The task is to find, among 11 crystals that contain molybdenum, the one with a minimum direct gap of 0.716 eV within 0.020 eV. Calculations with PBE+D3(BJ) in GPAW 26.7.0 treat the candidates one by one. Earlier calculations give the mean nearest-neighbour distance of each candidate, as the following table lists.

| candidate | structure | mean nearest-neighbour distance (Å) |
|---|---|---|
| MoSe2 | R3m | 2.526 |
| WMoTe2S2 | Cm | 2.511 |
| MoSnTeO8 | P3m1 | 1.802 |
| WMoS4 | P-3m1 | 2.403 |
| Mo2SeS3 | C2/m | 2.418 |
| W3MoSe8 | Pmm2 | 2.531 |
| MoSeS | P6_3mc | 2.444 |
| Mo4TeSeS6 | P3m1 | 2.440 |
| MoTe4Br | P-1 | 2.760 |
| WMoSe4 | P-3m1 | 2.530 |
| WMo3S8 | Imm2 | 2.401 |

Among crystals that contain molybdenum, a larger mean nearest-neighbour distance mostly goes with a smaller minimum direct gap, according to earlier results. The search uses this to choose candidates.

The first candidate is W3MoSe8. Its minimum direct gap is 1.048 eV. The value is too high, so MoTe4Br, with a larger mean nearest-neighbour distance of 2.760 Å, comes next and gives 0.724 eV. This crystal is the one the search looks for, so the search stops here.